# Finding the strain along [010] under uniaxial stress at which Ga2O3 (C2/m) attains a chosen band gap

This section concerns the strain along [010] under uniaxial stress needed for the band gap of Ga2O3 (C2/m) to reach 2.123 eV, within a tolerance of 0.010 eV. I ran PBE calculations in CP2K 2026.2 at successive settings. For the geometries, I used structures relaxed beforehand with a different method, PBEsol. Calculations can be carried out only at the following settings: -3, -1.5, 0, +1.5 and +3 %.

I began at 0 % and obtained 2.251 eV. The result is too high, but one point cannot show the direction of change, so I added a run at +1.5 %. This gave 2.204 eV. A straight line through the last two runs reaches the target at about +4.1 %. The nearest available setting is +3 %, which gave 2.130 eV. This lies within the tolerance around the target of 2.123 eV, so I ended the search after three runs.